**Mean nearest-neighbour distance of Li8VO6 (R-3) as a function of biaxial strain in the (0001) plane**

At which biaxial strain in the (0001) plane does Li8VO6 (R-3) reach a mean nearest-neighbour distance of 1.9259 Å, within 0.0020 Å? This is determined by calculations with PBE in VASP. Runs exist for -2, -1, 0, +1 and +2 % only. Other settings are not covered.

The first run, at +1 %, gives 1.9390 Å.

The current value is too high. Since stretching a crystal usually moves its atoms apart, the next setting is -1 %, which gives 1.9146 Å.

A straight line through the last two runs reaches the target at about -0.1 %. The nearest available setting is 0 %, which gives 1.9268 Å.

With 1.9268 Å at 0 %, the target of 1.9259 Å is met after three runs.